**Matching a required maximum gap near the Fermi level within tin-doped crystals**

Which of 12 tin-doped crystals has a maximum gap near the Fermi level of 2.645 eV, within 0.100 eV? We calculate the maximum gap near the Fermi level one candidate at a time with PBEsol in the unnamed code. The candidates and their distance to the site's neighbours, as obtained in earlier calculations, are:

```json
[
  {"candidate": "SiS2", "crystal structure": "I-42d", "defect": "Sn-doped, cell of 48 atoms", "mean distance to neighbours (Å)": 2.41},
  {"candidate": "ZnGeN2", "crystal structure": "Pna2_1", "defect": "Sn-doped, cell of 32 atoms", "mean distance to neighbours (Å)": 2.04},
  {"candidate": "In2HgS4", "crystal structure": "I4_1/amd", "defect": "Sn-doped, cell of 28 atoms", "mean distance to neighbours (Å)": 2.64},
  {"candidate": "GeSb2Te4", "crystal structure": "–", "defect": "Sn-doped, sheet, cell of 28 atoms", "mean distance to neighbours (Å)": 3.08},
  {"candidate": "Al3In4Sb7", "crystal structure": "Cm", "defect": "Sn-doped, cell of 42 atoms", "mean distance to neighbours (Å)": 2.75},
  {"candidate": "ZnSiP2", "crystal structure": "I-42d", "defect": "Sn-doped, cell of 32 atoms", "mean distance to neighbours (Å)": 2.47},
  {"candidate": "PbSb2O6", "crystal structure": "P-31m", "defect": "Sn-doped, cell of 54 atoms", "mean distance to neighbours (Å)": 2.07},
  {"candidate": "AlCu2BS4", "crystal structure": "I-4", "defect": "Sn-doped, cell of 32 atoms", "mean distance to neighbours (Å)": 2.54},
  {"candidate": "CdP2", "crystal structure": "Pna2_1", "defect": "Sn-doped, cell of 24 atoms", "mean distance to neighbours (Å)": 2.49},
  {"candidate": "CdTe", "crystal structure": "wurtzite", "defect": "Sn-doped, cell of 36 atoms", "mean distance to neighbours (Å)": 3.03},
  {"candidate": "La2Ti2O7", "crystal structure": "Fd-3m", "defect": "Sn-doped, cell of 44 atoms", "mean distance to neighbours (Å)": 2.07},
  {"candidate": "LaTaO4", "crystal structure": "Cmc2_1", "defect": "Sn-doped, cell of 24 atoms", "mean distance to neighbours (Å)": 2.05}
]
```

The choice of the next candidate follows a trend seen in earlier results for tin-doped crystals: a larger distance to the site's neighbours mostly accompanies a smaller maximum gap near the Fermi level.

We start with Sn-doped ZnSiP2, which gives 1.164 eV.

This is too low, so a crystal with a smaller distance to the site's neighbours follows: Sn-doped LaTaO4, with 2.05 Å. It gives 3.268 eV.

To lower the result, the search moves to a larger distance to the site's neighbours with Sn-doped SiS2 (2.41 Å), which gives 2.624 eV.

The search concludes with this crystal, which matches the target.